# Locating the biaxial strain in the (001) plane at which AlN (rock salt) reaches a target volume per atom

The aim is to find the biaxial strain in the (001) plane that brings the volume per atom of AlN (rock salt) to 7.780 Å³, within 0.020 Å³. We answer this with mBEEF in VASP. The available settings are limited to -3.6, -2.4, -1.2 and 0 %.

The search begins at -1.2 %, which gives 8.006 Å³.

We know that stretching a crystal usually gives it more volume. As the present value is too high, the search continues with -3.6 % and obtains 7.788 Å³. This value is within the tolerance, which ends the search.